Finding the pressure that gives AlW2N3 (Immm) a chosen lattice parameter c

The question is at which pressure the lattice parameter c of AlW2N3 (Immm) reaches 9.5584 Å, within 0.0080 Å. We answer it with PBEsol calculations in VASP 6.6.1. For this question, only the settings 0, 4, 8, 12 and 16 GPa are open to us in the runs.

The starting point is 4 GPa, with a result of 9.5923 Å. Known from physics: pressure usually shortens the lattice parameters. With the current value too high, the search moves to 12 GPa and obtains 9.5163 Å. From a linear estimate through the two most recent runs, the target should lie at about 7.6 GPa. The next run is at 8 GPa, the nearest available setting, and gives 9.5532 Å. With this, the target of 9.5584 Å is met within the tolerance, and the search stops.